The search covers 9 crystals of space group Pmmm that contain platinum. The goal is a net spin moment per atom of 1.15 μB, within 0.01 μB. Each candidate is calculated in turn with PBE in FLEUR. The crystal structures used here were relaxed beforehand with PBEsol. Earlier calculations give the density of states near the Fermi level for each candidate. They are listed below.

| candidate | DOS within 0.2 eV of the Fermi level (states/eV per atom) |
|---|---|
| FeNiPt2 | 1.05 |
| Co2Ni4PdPt | 1.42 |
| Mn2Ni4PdPt | 0.96 |
| MnCo2Pt | 1.55 |
| MnPd2Pt2Ru3 | 1.20 |
| MnFe3Pd2Pt2 | 1.08 |
| Mn2Ni5Pt | 1.03 |
| CoNiPdPt | 1.33 |
| MnFeNi5Pt | 0.70 |

Earlier results on crystals of space group Pmmm that contain platinum give a trend. Where the density of states near the Fermi level is higher, the net spin moment per atom is mostly smaller. The choice of candidate follows it. The search starts with FeNiPt2, whose net spin moment per atom is 1.02 μB. The result lies below the target. Next is Mn2Ni4PdPt, with a lower density of states near the Fermi level of 0.96 states/eV per atom. It gives 1.15 μB. This crystal meets the target of 1.15 μB. The search stops here.